Using SevenNet-0+D3(BJ) in SevenNet, we calculated the maximum zone-centre phonon frequency without LO shift for one candidate at a time in order to find which of 8 crystals of space group I-4 reaches 865 cm⁻¹ within 20 cm⁻¹. The mean atomic mass of every candidate is known in advance and is given in the following table.

<table>
<tr><th>candidate</th><th>mean atomic mass (u)</th></tr>
<tr><td>ZrHfTiGeO8</td><td>43.18</td></tr>
<tr><td>YNbSi2O8</td><td>30.50</td></tr>
<tr><td>ZrSi2GeO8</td><td>29.00</td></tr>
<tr><td>BSbO4</td><td>32.76</td></tr>
<tr><td>Li2GePbTe4</td><td>100.51</td></tr>
<tr><td>ZrHfGeSnO8</td><td>49.09</td></tr>
<tr><td>ZrHfGe2O8</td><td>45.25</td></tr>
<tr><td>In2HgS4</td><td>79.78</td></tr>
</table>

Among crystals of space group I-4, earlier results show that a higher mean atomic mass generally goes with a lower maximum zone-centre phonon frequency without LO shift. This trend guided the choice of candidates. We began with In2HgS4, for which the maximum zone-centre phonon frequency without LO shift was calculated to be 306 cm⁻¹. To raise the value, a candidate with a lower mean atomic mass was selected. ZrSi2GeO8, with 29.00 u, gave 886 cm⁻¹. Fitting a straight line to the last two results suggests a mean atomic mass of roughly 30.84 u. YNbSi2O8, at 30.50 u, is the closest of the candidates left and gave 847 cm⁻¹. As the value lies within the tolerance, this is the crystal sought, found after three runs.